The task is to find the share of Nb replaced by Ag at which Nb (bcc) has a density of 9.5 g/cm³, allowing a deviation of 0.1 g/cm³. To do so, we perform calculations with WC in GPAW. It should be kept in mind that runs are possible at 0, 25, 50, 75 and 100 % and at no other settings.

To begin with, we try 25 %, and the result is 9.2 g/cm³. Because the value is too low and one run gives no sense of direction, we make a second run, at 0 %. This gives 8.8 g/cm³.

If we draw a straight line through the last two runs, it meets the target at roughly 44 %. We therefore take the nearest available setting, 50 %, and obtain 9.6 g/cm³. This lies within the tolerance, and we stop the search at this point.